This study addressed the share of Cd replaced by Mg required for a band gap of 1.9 eV in Cd6Te5Se (Cm), within 0.1 eV. The band gap was calculated with PBEsol using GPAW. Only the settings 0, 33.3, 50, 83.3 and 100 % were available for the calculations.

The starting point was 50 %, with a result of 1.4 eV. With the value below the target and only one run available, the direction was unknown. A second run at 0 % gave 0.5 eV. A straight line through the last two runs reached the target at about 78 %. The nearest available setting, 83.3 %, gave 1.9 eV. The target of 1.9 eV was thus met within the tolerance, and no further runs were made.

The following table records every run described above, in chronological order.

| share replaced (%) | band gap (eV) |
|---|---|
| 50 | 1.4 |
| 0 | 0.5 |
| 83.3 | 1.9 |